Calculations with PBEsol in VASP 6.6.1 are used to search 9 films that contain gallium for one whose electron affinity comes to 3.482 eV, allowing a deviation of 0.020 eV, with one candidate calculated at a time. Previous calculations supply the band gap of all candidates considered here, which are listed in the following table.

```
candidate           crystal structure    film  band gap (eV)
AlGa3Sb4(11-20)                  P3m1   8.6 Å           0.89
Al3Ga2Sb4As(11-20)                R3m   8.6 Å           0.66
Al2GaAs3(100)                   I-4m2   4.0 Å           1.73
Al3Ga2InN6(010)                    Cm   9.6 Å           2.09
Ga4InSbAs4(11-20)                 R3m   6.2 Å           0.15
Al4GaAsP4(010)                     Cm   3.9 Å           2.01
GaIn2BiSb2(010)                  Imm2   9.2 Å           0.25
Al3GaSb3P(010)                     Cm   4.2 Å           1.45
LiGaS2(010)                    Pna2_1  15.8 Å           2.88
```

Earlier results for films that contain gallium show that those with a larger band gap mostly have a smaller electron affinity, and this trend guides the choice of candidates.

The search opens with Al3Ga2Sb4As(11-20), for which the electron affinity comes to 4.173 eV.

Because the value exceeds the target, LiGaS2(010) is tried next, since its band gap of 2.88 eV is larger. It returns 3.485 eV.

This is accordingly the crystal that the search set out to find.